I wanted to find the biaxial strain in the (0001) plane at which Ga8Se5S3 (P3m1) has a volume per atom of 23.503 Å³ (tolerance 0.070 Å³), so I ran Quantum ESPRESSO with rev-vdW-DF2 at several settings. The settings available to me are -1, 0, +1 and +2 %, and nothing in between.

Starting at 0 %, I got a value of 23.695 Å³.

The value so far was too high. Since stretching a crystal usually gives it more volume, I knew which side to go to, and the next run at −1 % gave 23.362 Å³.

I ended without a setting that works. −1 % and 0 % are adjacent settings whose results bracket 23.503 Å³, yet both miss the tolerance. −1 % comes closest at 23.362 Å³, and interpolating linearly puts the target near −0.6 %.